A target elastic constant C11 among crystals of space group R-3m

The aim is to find which of 15 crystals of space group R-3m has an elastic constant C11 of 585.31 GPa, within 20.00 GPa. The elastic constant C11 is calculated for one candidate at a time with PBEsol in the unnamed plane-wave code. Earlier calculations give the following values of volume per atom for the candidates.

```
candidate   volume per atom (Å³)
Ca3La3Pb2                 31.353
Al4GaN5                    8.502
ScAuO2                    13.539
Nb2Mo3                    16.120
YHfC2                     13.844
ZnSnSe2                   22.114
TiTaAl2Ru4                14.027
TiCu                      13.813
ZrTa6C7                   11.160
InAgS2                    19.163
SrNiCl6                   23.182
LaHfN2                    13.974
Pb2SeS                    27.027
In2AsP                    21.430
K4PdPt                    36.102
```

Earlier results for crystals of space group R-3m show that those with a larger volume per atom mostly have a lower elastic constant C11. This was used to guide the choice of the next candidate.

1. For the first candidate, YHfC2, the result is 325.71 GPa.
2. The result is below the target, so we choose a crystal with a smaller volume per atom, namely Al4GaN5 (8.502 Å³). It gives 588.59 GPa.

This crystal is therefore the one the search was looking for.